**PtSe2 (CdI2 type): setting the mean nearest-neighbour distance through the choice of biaxial strain in the (0001) plane**

The aim was a mean nearest-neighbour distance of 2.550 Å for PtSe2 (CdI2 type), to within 0.001 Å, by adjusting the biaxial strain in the (0001) plane. The calculations used rev-vdW-DF2 in VASP. Runs are possible at 0, +0.75, +1.5 and +2.25 % and at no other settings.

At 0 %, the calculation gives 2.539 Å. At this point the result is too low. It is known that stretching a crystal usually moves its atoms apart, so the search moves to +0.75 %. This gives 2.546 Å. Drawing a straight line through the two most recent points puts the target near +1.18 %, so the next run is at +1.5 %, the closest setting available, and it yields 2.552 Å. Between +0.75 % and +1.5 %, two adjacent settings, the result passes the target of 2.550 Å, but neither lies within the tolerance. The search therefore concludes without a match. The nearest result is that of +1.5 %, at 2.552 Å, and a straight line between the two results suggests the target would be reached at approximately +1.25 %.